### A search among crystals of three elements for a given effective hole mass

The task is to find, among 11 crystals of three elements, one with an effective hole mass of 0.87 mₑ ± 0.03 mₑ. Candidates are calculated one by one with r2SCAN+D3(BJ) in VASP.

The table below gives the band gap of each candidate, taken from earlier calculations.

```
candidate         structure  band gap (eV)
HfSn2S6               P-3m1           1.50
GaIn7Se8                 Cm           0.81
CsPbI3     cubic perovskite           1.65
CsK3H4                Pm-3m           2.94
SrPbH4               P4/nmm           1.00
In4Se3S                  Pm           0.92
BiClO                P4/nmm           3.01
InSbS                  C2/m           1.13
Hf2Se3S               P-3m1           0.87
Ga4Te3Se               P3m1           0.73
Bi4P2Se3              P-3m1           0.51
```

For crystals of three elements, earlier results link band gap and effective hole mass. A larger band gap usually comes with a larger effective hole mass. The next candidate is chosen on this basis. The first calculation, for InSbS, gives 0.59 mₑ. The result lies below the target. Next is CsPbI3, with a larger band gap of 1.65 eV. It gives 0.15 mₑ. This is a step away from the target, contrary to the rule of thumb. The band gap of CsPbI3 did not predict it well. The search continues. With the result too low, BiClO follows, having a larger band gap of 3.01 eV. It gives 1.05 mₑ. A straight line through the last two results puts the target at a band gap of about 2.74 eV. Of the candidates left, CsK3H4 is closest, at 2.94 eV. It gives 0.88 mₑ. Its value meets the target of 0.87 mₑ. This is the crystal that was looked for.